## Shear strain between [0001] and [11-20] as a control on the mean nearest-neighbour distance of BaTiSe3 (P3m1)

Using optB88-vdW in CP2K 2026.2, we look for the shear strain between [0001] and [11-20] that brings the mean nearest-neighbour distance of BaTiSe3 (P3m1) to 2.7327 Å, allowing a tolerance of 0.0010 Å. Calculations are available only at the following settings: 0, +1.5, +3 and +4.5 %.

The search opens with a run at 0 %, which gives 2.7404 Å.

A value that is too high at the very end of the range leaves only one direction open. The search accordingly moves to +1.5 %, where the result is 2.7333 Å.

This meets the target of 2.7327 Å within the tolerance, which concludes the search after two runs.